### Dependence of the mean nearest-neighbour distance of MgZn8CdSe10 (P3m1) on biaxial strain in the (10-10) plane

We determine the biaxial strain in the (10-10) plane at which the mean nearest-neighbour distance of MgZn8CdSe10 (P3m1) reaches 2.4692 Å, within 0.0020 Å, using PET-OMAD-S calculations in UPET. Calculations are available only at -1.5, 0, +1.5 and +3 %.

A first run at 0 % returns 2.4544 Å. The value so far is too low. Since stretching a crystal usually moves its atoms apart, the next run used +3 %, which gave 2.4741 Å. Since the results at 0 % and +3 % bracket the target, we run at +1.5 %, between the two, and obtain 2.4682 Å. The target of 2.4692 Å is thus met within the tolerance, and the search stops here. By interpolating between the runs, we estimate that exactly 2.4692 Å corresponds to about +1.75 %.